### Matching a target effective electron mass within a set of crystals that contain silicon

This page tracks a search through 11 crystals that contain silicon for an effective electron mass of 0.604 mₑ within 0.010 mₑ, with each candidate calculated separately in GPAW at the r2SCAN level.

The table below collects the minimum direct gap for every candidate, taken from earlier calculations.

\begin{tabular}{lr}
\hline
candidate & minimum direct gap (eV) \\
\hline
Si3SnC2 (P321) & 1.594 \\
LuNbSiGeO8 (I-4m2) & 3.478 \\
Si5Sn (P2\_1/m) & 0.494 \\
SiGeO4 (P2\_1/c) & 3.882 \\
ZrSiC2 (R3m) & 1.312 \\
LuYSi2O7 (C2) & 5.390 \\
SiGe (P2\_1/m) & 0.870 \\
Si4GeSnN8 (Pm) & 3.458 \\
Si2GeSnO8 (Imm2) & 3.513 \\
HfSiS4 (I4\_1/amd) & 2.206 \\
Si3GeO8 (P3) & 5.578 \\
\hline
\end{tabular}

To pick candidates, we rely on what earlier results for crystals that contain silicon show: those with a larger minimum direct gap mostly also have a larger effective electron mass.

Starting with SiGeO4, the effective electron mass is 0.384 mₑ. Because the result is too low, we choose LuYSi2O7 next, whose minimum direct gap of 5.390 eV is larger. Its value is 0.514 mₑ. Below target. A candidate with a larger minimum direct gap is taken: Si3GeO8, minimum direct gap = 5.578 eV, giving 0.608 mₑ. This is the crystal we were looking for, so the search ends here, after three runs.